We want to find the strain along [001] under uniaxial stress at which SnH5CI3N2 (Amm2) has a minimum direct gap of 0.968 eV, to within 0.010 eV, using LAK calculations in VASP 6.6.1. The crystal structures had been relaxed beforehand with r2SCAN. Calculations are available only at the following settings: -2.4, -1.2, 0, +1.2 and +2.4 %.

Starting at 0 %, the result is 1.035 eV. Being above the target, this result calls for a second run to find the trend. At -2.4 % we obtain 0.892 eV. The last two runs, joined by a straight line, suggest about -1.1 %. We therefore try -1.2 %, the nearest available setting, which gives 0.967 eV. Since this agrees with 0.968 eV within the tolerance, the search is complete after three runs.